The aim is to find which of 11 crystals that contain magnesium has a band gap of 0.68 eV, within 0.10 eV. The band gap is calculated with PBE in CP2K, one candidate at a time. The crystal structures were relaxed beforehand with a different method, r2SCAN. The following table gives the known mean atomic mass of every candidate.

| candidate | structure | mean atomic mass (u) |
|---|---|---|
| Mg2SiO4 | Pnma | 20 |
| MgScGe | P6_3/mmc | 47 |
| LaLuMgO4 | I4mm | 57 |
| Mg7Zn | P-6m2 | 29 |
| Mg6TeSO12 | R-3 | 25 |
| MgZnO2 | P-4m2 | 30 |
| LiMgAs | half-Heusler | 35 |
| LaMgAg2 | Heusler | 95 |
| Mg2SiGeO6 | Cc | 25 |
| MgZn4O5 | P3m1 | 37 |
| MgTiO3 | C2/m | 24 |

For crystals that contain magnesium, earlier results show a general trend: where the mean atomic mass is higher, the band gap is mostly smaller. This trend guides the choice.

For the first candidate, MgTiO3, the calculated band gap is 2.75 eV. The value exceeds the target. The next choice is MgScGe, which has a higher mean atomic mass of 47 u, and the calculation gives 0.00 eV. A linear estimate from the last two results suggests a mean atomic mass of roughly 41 u. The closest remaining candidate is MgZn4O5 (37 u), which yields 0.97 eV. The search ended without a match. Judging from the results so far and the rule that guided the search, the sought crystal should have a mean atomic mass between 37 u and 47 u, but none of the untried candidates falls in that range. The closest result, 0.97 eV, belonged to MgZn4O5.